At which biaxial strain in the (001) plane the density of ScAs (rock salt) comes to 4.767 g/cm³, within 0.020 g/cm³, is settled here by calculations with r2SCAN in the unnamed plane-wave code. Only the settings -2.4, -1.2, 0, +1.2 and +2.4 % were available for the runs.

With 0 % as the first setting, the result is 4.853 g/cm³. It is known that stretching a crystal usually lowers its density. With the present value too high, the next run therefore uses +1.2 %, which yields 4.758 g/cm³. The tolerance is satisfied at this point, which concludes the search.